The mean nearest-neighbour distance of Si3Ge (R3m) was to be brought to 2.3397 Å, within 0.0020 Å, by choice of the pressure. The runs used Tersoff in LAMMPS 22 Jul 2025. The set of settings was fixed in advance at 0, 1, 2, 3 and 4 GPa, so runs could be made at these values only.

The first run, at 1 GPa, gave 2.3557 Å. The result up to this point was too high, and pressure usually brings the atoms closer together. The search therefore went on with 2 GPa, which gave 2.3479 Å. A straight line through the last two runs reached the target at about 3.1 GPa. The nearest setting available, 3 GPa, gave 2.3404 Å. The result fell within the tolerance, and no further runs were needed.